Here we search for the share of Sc replaced by Y at which the Debye temperature of ScN (rock salt) equals 625.8 K to within 9.0 K, using PET-MAD-S 1.6 in UPET. We can only run the calculation at 0, 25, 50, 75 and 100 %.

Our first run is at 0 % and gives 916.4 K. A first run at the outermost setting gave a value that was too high. The only way to go from there is toward the other end, so we tried 50 % next and got 715.0 K. A linear estimate based on the last two runs gives about 72 %. The closest available choice is 75 %, which yields 653.6 K. That moved in the right direction, though not far enough. The next run is at 100 %, further on, and gives 610.3 K. No available setting meets the target. The neighbouring settings 75 % and 100 % bracket 625.8 K, yet both miss the tolerance. Of the two, 100 % comes closest at 610.3 K, and linear interpolation puts the target at about 91 %.